We look for the pressure that brings the band gap of Cd3Br4F2 (I4/mmm) to 3.52 eV (tolerance 0.01 eV), calculating with GLLB-SC in GPAW. All calculations start from structures relaxed with PBE. Only the settings 0, 1.5, 3 and 4.5 GPa are available for runs.

At 0 GPa, the calculation gives 3.32 eV. Since the first run already sat at the end of the range and fell short of the target, only settings on one side are left. Next is 1.5 GPa: 3.50 eV. The change was in the right direction but too small. A run at 4.5 GPa yields 3.55 eV. A straight line through the last two runs reaches the target at about 2.7 GPa. The nearest available setting is 3 GPa, which gives 3.53 eV. That is close enough to the target of 3.52 eV, and no further runs are needed.